Screening of crystals of space group Cmmm for a given density

Among 11 crystals of space group Cmmm, we seek one with a density of 11.8 g/cm³ within 0.2 g/cm³. The calculations use optB88-vdW as implemented in SIESTA, one candidate at a time.

For guidance, the known mean atomic mass of each candidate appears below.

<table>
<tr><th>candidate</th><th>mean atomic mass (u)</th></tr>
<tr><td>Zr3TaC4</td><td>63</td></tr>
<tr><td>Al3InN4</td><td>31</td></tr>
<tr><td>Zr3NbC4</td><td>52</td></tr>
<tr><td>IrRuO4</td><td>60</td></tr>
<tr><td>YRh2ReSi2</td><td>90</td></tr>
<tr><td>YOs2ReSi2</td><td>119</td></tr>
<tr><td>ZrTi2NbSi4</td><td>49</td></tr>
<tr><td>HfTiN</td><td>80</td></tr>
<tr><td>ZrTi2VSi4</td><td>44</td></tr>
<tr><td>MnFe3</td><td>56</td></tr>
<tr><td>ZrTi2TaSi4</td><td>60</td></tr>
</table>

The choice of candidates follows a trend in earlier results for crystals of space group Cmmm. There, a higher mean atomic mass mostly comes with a higher density.

We compute YRh2ReSi2 first and obtain 9.0 g/cm³. The result is too low. We therefore pick a crystal with a higher mean atomic mass: YOs2ReSi2, at 119 u. It gives 11.8 g/cm³. YOs2ReSi2 meets the target with 11.8 g/cm³. The search took two runs.